The search concerned MgSnN2 (P3m1): at which share of Sn replaced by Si would its lattice parameter c be 5.30 Å, within 0.01 Å? It was carried out with PBE in GPAW. Calculations could be performed at 0, 33.3, 66.7 and 100 %, and at these settings alone.

A first run was made at 66.7 %. It gave 5.38 Å.

The value was too high. Since one run alone did not indicate the direction, a second one followed at 100 %, giving 5.31 Å. The result at 100 %, 5.31 Å, was close enough to 5.30 Å, and the search stopped there.